Target volume per atom of SrF2 (fluorite): search over pressure

For SrF2 (fluorite), the pressure is to be found at which the volume per atom equals 15.38 Å³ to within 0.06 Å³. The question is answered by calculations with PBE, using VASP. No settings other than 0, 2, 4, 6 and 8 GPa were considered in the calculations.

The first run, at 0 GPa, gives 16.81 Å³. The next run used 4 GPa, which gave 15.92 Å³. This setting was chosen on the side indicated by physics, since pressure lowers the volume per atom and the preceding value was too high.

The last two runs, joined by a straight line, place the target at about 6.4 GPa. At 6 GPa, the nearest setting available, 15.57 Å³ is obtained. A straight line through the last two runs reaches the target at about 7.1 GPa. The nearest available setting is 8 GPa, which gives 15.25 Å³. The closest result, 15.25 Å³, was obtained with 8 GPa, but it lies outside the tolerance, as does the result for the other neighbouring setting. Of the two settings, 6 GPa and 8 GPa, neither reaches 15.38 Å³, which lies between their results. Linear interpolation gives about 7.2 GPa.